Which pressure gives NbPtTe4 (P2/m) a lattice parameter c of 6.9778 Å, within 0.0050 Å? Runs with PBE+D3(BJ) in VASP are carried out until this is settled. Each run must use one of the following settings: 0, 1.5, 3 and 4.5 GPa.

We begin at 0 GPa and obtain 7.0097 Å. Because the current value is too high and pressure usually shortens the lattice parameters, the setting is moved accordingly. The run at 3 GPa gives 6.9390 Å. A linear estimate from the last two runs places the target near 1.4 GPa. We therefore run at 1.5 GPa, the closest setting available, and obtain 6.9752 Å. With this value the target of 6.9778 Å is met within the tolerance, and the search is finished.

The following table records each of the preceding runs, arranged in the order in which they were made.

```
pressure (GPa)   c (Å)
0               7.0097
3               6.9390
1.5             6.9752
```